## Search among tantalum-doped crystals for a crystal with a set substitution energy

The question addressed is which of 15 tantalum-doped crystals has a substitution energy of -3.8 eV, within 0.1 eV. The substitution energy is calculated one candidate at a time with PET-MAD-S 1.6 in UPET. For each candidate, the distance to the site's neighbours has been determined in earlier calculations. These values are collected in the table below.

| candidate | crystal structure | defect | mean distance to neighbours (Å) |
|---|---|---|---|
| Ti2NbN3 | I4/mmm | Ta-doped, cell of 30 atoms | 2.114 |
| TiSi2 | Cmcm | Ta-doped, cell of 30 atoms | 2.684 |
| ScNbIr6B | F-43m | Ta-doped, cell of 36 atoms | 2.830 |
| Ti4Si3Ge | Fmmm | Ta-doped, cell of 32 atoms | 2.787 |
| PaN | rock salt | Ta-doped, cell of 54 atoms | 2.377 |
| NbMoN2 | P3m1 | Ta-doped, cell of 32 atoms | 2.260 |
| WMo7 | Im-3m | Ta-doped, cell of 32 atoms | 2.766 |
| NbN | NiAs type | Ta-doped, cell of 36 atoms | 2.195 |
| WMo3C4 | Imm2 | Ta-doped, cell of 32 atoms | 2.240 |
| W2MoSi6 | C222 | Ta-doped, cell of 36 atoms | 2.627 |
| WGeO5 | Pmma | Ta-doped, cell of 28 atoms | 2.040 |
| NbC | rock salt | Ta-doped, cell of 32 atoms | 2.228 |
| ReO3 | ReO3 type | Ta-doped, cell of 32 atoms | 1.930 |
| K2NbBiO6 | Fm-3m | Ta-doped, cell of 40 atoms | 1.981 |
| ZrHfC | Pmn2_1 | Ta-doped, cell of 24 atoms | 2.197 |

For tantalum-doped crystals, it is known from earlier results that a larger distance to the site's neighbours mostly goes with a higher substitution energy. Candidates are chosen with this in mind.

A first calculation was made for Ta-doped Ti2NbN3, giving 0.0 eV. That is too high, so the next candidate should have a smaller distance to the site's neighbours: Ta-doped ReO3, with a distance to the site's neighbours of 1.930 Å. It gives -3.8 eV. The target of -3.8 eV is met by this crystal, so the search is ended here.